Strain along [0001] under uniaxial stress required for a given volume per atom in HfTiB4 (P6/mmm)

The search determines the strain along [0001] under uniaxial stress at which the volume per atom of HfTiB4 (P6/mmm) reaches 9.48 Å³ to within 0.01 Å³, using MACE-MPA-0 calculations in MACE. The runs are restricted to 0, +1.2, +2.4 and +3.6 %.

The search starts at 0 %, with 9.34 Å³. The value so far is too low. Since stretching a crystal usually gives it more volume, the next run uses +1.2 %, which gives 9.41 Å³. By a straight line through the two latest runs, the target lies at about +2.4 %, so +2.4 % is next, giving 9.48 Å³. This meets the target within the tolerance and concludes the search.